Tuning the film height of MoSe2 (single layer) by biaxial strain in its plane

Aim: the biaxial strain in its plane that brings the film height of MoSe2 (single layer) to 3.358 Å, within 0.004 Å. Method: r2SCAN in VASP. My calculations are restricted to the settings -2, -1, 0, +1 and +2 %, so I cannot evaluate any value in between.

The first run, at 0 %, gives 3.311 Å.

Too low so far. Since a single point does not tell me the direction, I run at -1 % as well and obtain 3.333 Å.

A straight line through the last two runs reaches the target at about -2.1 %. The nearest available setting is -2 %, which gives 3.356 Å.

This is close enough to 3.358 Å, so no further run is needed.